### Worked example: a target formation energy among crystals of space group I4_1/amd

Problem: 9 crystals of space group I4_1/amd are candidates for a formation energy of -0.49 eV/atom, within 0.10 eV/atom. We calculate them one by one with PBE in the unnamed code.

Below, mean nearest-neighbour distance for each candidate, taken from earlier calculations.

| candidate | mean nearest-neighbour distance (Å) |
|---|---|
| HfSnO4 | 1.98 |
| TiTaN2 | 2.15 |
| CeSiO4 | 1.76 |
| HfSiO4 | 1.72 |
| MnPbSe2 | 2.83 |
| CaFe2S4 | 2.38 |
| ErVO4 | 1.82 |
| BaSrAg4As4 | 2.84 |
| LuVO4 | 1.81 |

For crystals of space group I4_1/amd, earlier results show that those with a larger mean nearest-neighbour distance mostly have a higher formation energy, so the choice follows mean nearest-neighbour distance.

The first candidate is HfSiO4, with a formation energy of -3.14 eV/atom. Too low, so the next pick has a larger mean nearest-neighbour distance: MnPbSe2, 2.83 Å, giving -0.44 eV/atom. This crystal meets the tolerance and ends the search.